**A search among crystals of three elements for a given effective electron mass**

Which of 10 crystals of three elements has an effective electron mass of 0.260 mₑ, within 0.030 mₑ? To find out, we calculate the effective electron mass of one candidate after another with PBE in CP2K 2026.2. These calculations start from structures that had previously been relaxed with PBEsol. For each candidate, the minimum direct gap is already known from previous calculations. The values are:

| candidate | minimum direct gap (eV) |
|---|---|
| MgZn6O7 (C2/m) | 1.240 |
| HfGeO4 (P-4m2) | 1.179 |
| Cd3Te2Se (Cm) | 0.629 |
| Li3IBr2 (I4/mmm) | 4.607 |
| GaIn3O6 (R3) | 1.463 |
| B6PN5 (R3) | 4.017 |
| Ce2TiO6 (P-3m1) | 1.295 |
| NaAlTe2 (I4/mcm) | 1.257 |
| ZrHf3O8 (I-42m) | 4.570 |
| ZrHf2O6 (C222) | 4.640 |

Earlier results for crystals of three elements show that those with a larger minimum direct gap mostly have a larger effective electron mass. This guides the choice of the next candidate. The search begins with MgZn6O7. Its calculated effective electron mass is 0.208 mₑ. This is too low, so a crystal with a larger minimum direct gap is next: Ce2TiO6, whose minimum direct gap is 1.295 eV. It gives 3.703 mₑ. This is too high, so a crystal with a smaller minimum direct gap is next: NaAlTe2, whose minimum direct gap is 1.257 eV. It gives 0.279 mₑ. This is the crystal that was looked for, so the search ends here.